Selecting among crystals that contain sulfur by their formation energy

This page records a search among 12 crystals that contain sulfur for a formation energy of -0.977 eV/atom (tolerance 0.030 eV/atom). Each candidate was calculated individually with HSE06 as implemented in the unnamed plane-wave code. The mean atomic mass is available for all candidates and is tabulated here.

```
candidate	mean atomic mass (u)
HgS (rock salt)	116
Sn4Se5S3 (Cm)	80
ZnS (wurtzite)	49
Pb6Te3Se2S (Pmm2)	151
ZnAu2SnSe3S (Cm)	106
AlGaIn2S4 (I-42m)	57
Al2TeSeS (Cc)	59
ZnS (P3m1)	49
In2Cu2Te3S (C2)	96
Li2SeC2SN2 (P1)	22
Al2Cu2Te3S (C2)	74
Mg2Zn3SeS4 (I-4m2)	45
```

Within crystals that contain sulfur, the mean atomic mass and the formation energy have mostly risen together in earlier results, those with a higher mean atomic mass having a higher formation energy. The next candidate is chosen accordingly.

1. For Al2TeSeS, the first candidate, the calculated formation energy is -0.946 eV/atom.
2. To lower the result, a candidate with a lower mean atomic mass is needed. ZnS (wurtzite), at 49 u, gives -0.973 eV/atom.

Since the value is within the tolerance, this crystal is identified as the one sought, and no further candidates need to be examined.